Among 11 crystals of space group P-3m1, which one has a heat capacity at 300 K of 24.18 J/(K·mol of atoms) (within 0.30 J/(K·mol of atoms))? We compute candidates singly with PET-OMAD-S in UPET. Earlier calculations supply the volume per atom for all candidates. We list them in the table below.

```
candidate  volume per atom (Å³)
CaMg2N2                  13.041
Ti2TaC2N                 10.053
Al3Rh2Ru                 13.068
MgPb2S3                  22.833
Sc3Au2Pt                 18.297
CsRb2I3                  42.812
SrZn2P2                  19.879
TaMoC2                   10.785
WMoC2                    10.316
Y3AgIr2                  20.301
VMoC2                     9.605
```

Earlier results for crystals of space group P-3m1 show that those with a larger volume per atom mostly have a higher heat capacity at 300 K. We use this to guide the choice.

WMoC2 comes first. Its heat capacity at 300 K is 18.41 J/(K·mol of atoms).

The result falls short of the target. Next comes MgPb2S3, whose volume per atom is larger at 22.833 Å³, and it yields 24.78 J/(K·mol of atoms).

A straight line through the last two results places the target at a volume per atom of about 21.654 Å³. Among the remaining candidates, Y3AgIr2 comes nearest, with 20.301 Å³, and gives 24.64 J/(K·mol of atoms).

A linear estimate from the last two results suggests a volume per atom of roughly 11.982 Å³. The closest remaining candidate is CaMg2N2 (13.041 Å³), which yields 19.98 J/(K·mol of atoms).

Fitting a straight line to the last two results places the target at a volume per atom of about 19.584 Å³. SrZn2P2, at 19.879 Å³, is the closest of those left, and its result is 23.41 J/(K·mol of atoms).

We now compare the remaining candidates with the range that the search rule and the results define: a volume per atom between 19.879 Å³ and 20.301 Å³. None of them lies inside it, and the search closes here. The nearest value so far is 24.64 J/(K·mol of atoms), for Y3AgIr2.